Which of 12 crystals of space group R3m has a minimum direct gap of 0.7 eV? A deviation of up to 0.1 eV is accepted. The minimum direct gap is computed with rSCAN in VASP 6.6.1, for one crystal after another. PBE was used for an earlier relaxation of the crystal structures. The following table lists the mean atomic mass of the candidates, which is already known.

```
candidate     mean atomic mass (u)
AlGaIn2As4                   78.25
MgGeSeS                      51.99
Al2Ga3Sb3P2                  69.04
MgZn4O5                      36.58
AlIn4As5                     86.09
Mg2Zn3O5                     32.47
MgSnSeS                      63.51
Al2SbAs                      62.66
Zr3Ti2Pb5O15                 65.82
Si7Ge                        33.65
InAlSb2                      96.33
MgPbSeS                      85.63
```

Earlier results cover crystals of space group R3m. They show that a higher mean atomic mass mostly comes with a smaller minimum direct gap. The workflow uses this to pick candidates.

1. The search starts with Al2Ga3Sb3P2. The result is 0.3 eV.
2. The target is higher than this result. The next choice is Al2SbAs, whose mean atomic mass is lower, at 62.66 u. It gives 0.8 eV.

This is the crystal the search was looking for. It was found after two runs.